Our target is a formation energy of -0.67 eV/atom, within 0.01 eV/atom, among 13 crystals of space group Imm2 that contain phosphorus. The formation energy is calculated one crystal at a time with PBE in VASP. From earlier calculations we already know the volume per atom of each candidate:

| candidate | volume per atom (Å³) |
|---|---|
| MnCr11P6 | 11.68 |
| Zn3Ge3P4Br4 | 24.63 |
| Ga2In3As4P | 26.57 |
| Al5SbAs3P | 24.20 |
| Ga2InAsP2 | 23.56 |
| VCrP2 | 12.78 |
| Ga5Sb4P | 27.98 |
| Al2InAs2P | 24.37 |
| Ga2SbAs2P | 26.38 |
| Al3SbP2 | 23.58 |
| In7AsP6 | 26.88 |
| Al2In3P5 | 24.00 |
| Zn3Ge3P4Cl4 | 22.52 |

Among crystals of space group Imm2 that contain phosphorus, a larger volume per atom mostly goes with a higher formation energy, according to earlier results. That helps us pick the next candidate. The first candidate, Ga2In3As4P, comes out at -0.26 eV/atom. The value is too high. Going to a smaller volume per atom, the next candidate is VCrP2 at 12.78 Å³, giving -0.67 eV/atom. Close enough to -0.67 eV/atom. This crystal is the one we were after.